**Searching crystals that contain nickel for a target density**

Here 13 crystals that contain nickel are searched for a density of 8.245 g/cm³, within 0.300 g/cm³, with one candidate at a time calculated by PBEsol in VASP.

Each candidate's mean atomic mass is known beforehand and appears in the table below.

| candidate | structure | mean atomic mass (u) |
|---|---|---|
| FeNiC2O6 | R-3 | 23.46 |
| Ti2TaNi2Si3 | Pm | 59.79 |
| CoNi3SiPb3 | Pm | 110.59 |
| YNiSb | half-Heusler | 89.79 |
| Mg3Mn2Ni | P4/mmm | 40.25 |
| Ni2Pt12Ru | I4/m | 170.63 |
| GaNi2Sb | Pmn2_1 | 77.22 |
| La2Zn3Ni3PdGe3 | P3m1 | 81.20 |
| Mn2Ni4PdPt | Pmmm | 80.77 |
| Al3FeCo2Ni2 | I4mm | 46.51 |
| CoNi2Ru3Si3 | I-4m2 | 62.64 |
| MnCo2Ni4Pt | I4/mmm | 75.33 |
| Hf4Ni4Si3Pb | P-43m | 103.35 |

Earlier results for crystals that contain nickel show that those with a higher mean atomic mass mostly have a higher density, which guides the choice among these candidates. First comes Hf4Ni4Si3Pb, with a density of 10.424 g/cm³. With the result above the target, La2Zn3Ni3PdGe3 is chosen for its lower mean atomic mass of 81.20 u. It gives 8.154 g/cm³. The crystal thus meets the target within the tolerance, and the search ended.